### Which biaxial strain in the (001) plane gives ZrHfTi2N4 (Cmmm) the wanted density

At which biaxial strain in the (001) plane does the density of ZrHfTi2N4 (Cmmm) come to 7.69 g/cm³, within 0.02 g/cm³? This was answered with PBE calculations in Quantum ESPRESSO. Runs were possible only at 0, +1.5, +3 and +4.5 %.

The first run, at 0 %, gave 8.03 g/cm³. The value so far was too high. Since stretching a crystal usually lowers its density, the next run used +1.5 %, which gave 7.86 g/cm³.

From a straight line through the last two points, the target lay at about +3.0 %. A run at the nearest available setting, +3 %, returned 7.70 g/cm³. This was close enough to 7.69 g/cm³ to end the search. In total it took three runs.

All runs described above are listed below in the order in which they were made.

| strain (%) | density (g/cm³) |
|---|---|
| 0 | 8.03 |
| 1.5 | 7.86 |
| 3 | 7.70 |